**Biaxial strain in the (0001) plane needed to reach a target density in Sn3N4 (P6_3/m)**

For Sn3N4 (P6_3/m), the question is which biaxial strain in the (0001) plane gives a density of 5.786 g/cm³, within 0.010 g/cm³. Calculations with revPBE+D3(BJ), run in SIESTA, are used to answer it. The data set covers the settings -3, -2, -1 and 0 % and no others.

A first calculation at 0 % yields 5.702 g/cm³. The value so far is too low. Since stretching a crystal usually lowers its density, the next setting to try is -2 %, which gives 5.866 g/cm³. A linear estimate from the last two results puts the target near -1.0 %. We run the closest available setting, -1 %, and obtain 5.782 g/cm³. This is within the tolerance, so the search ends here.